The task is to find the biaxial strain in the (100) plane at which the minimum direct gap of GeO2 (rutile) reaches 1.55 eV, within 0.03 eV, using PBEsol calculations in VASP 6.6.1. The available settings were limited to 0, +1.5, +3 and +4.5 %.

With the setting at +3 %, the first result is 1.17 eV. A second run at +1.5 % is needed, because the value is too low and one point alone does not show the direction. It gives 1.35 eV. The last two runs, joined by a straight line, point to about -0.2 %. The run is made at 0 %, the nearest available setting, with a result of 1.56 eV. That result lies close enough to 1.55 eV, so no further run is needed.